This entry records a search for the biaxial strain in the (0001) plane that brings the volume per atom of HgCdSe2 (P3m1) to 29.158 Å³, with a tolerance of 0.030 Å³. Each run uses r2SCAN in VASP. Calculations are available only at -1, -0.5, 0, +0.5 and +1 %.

A first run at -1 % yields 29.002 Å³. At this stage the result is too low. It is known that stretching a crystal usually gives it more volume, so the search moved to -0.5 %, which gave 29.165 Å³. The result is within the tolerance, and no further runs are needed. By interpolation, a value of exactly 29.158 Å³ corresponds to about -0.521 %.